Selection of crystals that contain titanium by density

Among 11 crystals that contain titanium, one with a density of 3.01 g/cm³, within 0.10 g/cm³, was sought. Candidates were calculated one after another with r2SCAN, using the unnamed plane-wave code. The mean atomic mass was already known for each candidate and is listed below.

```
candidate           mean atomic mass (u)
TiNbO4 (Cmmm)                      34.13
Ti2InN (P6_3/mmc)                  56.14
Ba3Ti2SnO9 (P-3m1)                 51.36
HfTi3N4 (P4/mmm)                   47.26
Ba3ZrTi2O9 (Amm2)                  49.53
ZrTiO4 (Pmc2_1)                    33.85
TiAlSi (Amm2)                      34.31
TiGa (P4/mmm)                      58.80
ZrTi2WSi8 (Amm2)                   49.62
LaTiO3 (Pnma)                      46.95
Ti2Al (P6_3/mmc)                   40.91
```

The search was guided by a trend seen earlier for crystals that contain titanium: where the mean atomic mass was higher, the density was mostly higher as well. The search began with ZrTi2WSi8, which gave 5.60 g/cm³. Too high. The search moved to a lower mean atomic mass and chose ZrTiO4, at 33.85 u, which gave 3.03 g/cm³. As this crystal met the target of 3.01 g/cm³, it was taken as the result of the search.